The aim is to identify, among 9 bismuth-doped crystals that contain tellurium, a crystal whose substitution energy is 1.42 eV to within 0.08 eV. Candidates are calculated one after another with SevenNet-0 using SevenNet. Earlier calculations give the following values of distance to the site's neighbours for the candidates.

```json
[
  {"candidate": "Zr3TiTe8", "crystal structure": "–", "defect": "Bi-doped, sheet, cell of 36 atoms", "mean distance to neighbours (Å)": 2.937},
  {"candidate": "Ge3Sn3TeSe5", "crystal structure": "P3m1", "defect": "Bi-doped, cell of 36 atoms", "mean distance to neighbours (Å)": 3.121},
  {"candidate": "In2SnTe", "crystal structure": "I-42d", "defect": "Bi-doped, cell of 32 atoms", "mean distance to neighbours (Å)": 2.952},
  {"candidate": "Sn3PbTe4", "crystal structure": "Cmmm", "defect": "Bi-doped, cell of 32 atoms", "mean distance to neighbours (Å)": 3.181},
  {"candidate": "MgCdTe2", "crystal structure": "P-4m2", "defect": "Bi-doped, cell of 32 atoms", "mean distance to neighbours (Å)": 2.860},
  {"candidate": "BeCd2Te3", "crystal structure": "P3m1", "defect": "Bi-doped, cell of 24 atoms", "mean distance to neighbours (Å)": 2.768},
  {"candidate": "ZnHgTeSe", "crystal structure": "Pmm2", "defect": "Bi-doped, cell of 32 atoms", "mean distance to neighbours (Å)": 2.766},
  {"candidate": "Zn3TeSeS", "crystal structure": "P3m1", "defect": "Bi-doped, cell of 36 atoms", "mean distance to neighbours (Å)": 2.686},
  {"candidate": "Re3MoTe4S4", "crystal structure": "R3m", "defect": "Bi-doped, cell of 48 atoms", "mean distance to neighbours (Å)": 2.802}
]
```

The choice of candidate is guided by earlier results for bismuth-doped crystals that contain tellurium: where the distance to the site's neighbours is larger, the substitution energy is mostly lower. The first candidate is Bi-doped Sn3PbTe4, with a substitution energy of 0.29 eV. This result is too low. A crystal with a smaller distance to the site's neighbours is therefore next. This is Bi-doped In2SnTe, with a distance to the site's neighbours of 2.952 Å. It gives -0.03 eV. Contrary to the tendency assumed, Bi-doped In2SnTe gives a result further from the target. Other factors besides the distance to the site's neighbours evidently play a part. Since the result is below target, Bi-doped Zn3TeSeS is chosen for its smaller distance to the site's neighbours of 2.686 Å. It gives 2.17 eV. The straight line through the two most recent results reaches the target at a distance to the site's neighbours of about 2.777 Å. Bi-doped BeCd2Te3, whose distance to the site's neighbours of 2.768 Å is nearest, yields 1.42 eV. The result is close enough to 1.42 eV, so this is the crystal that was looked for. The search took four runs.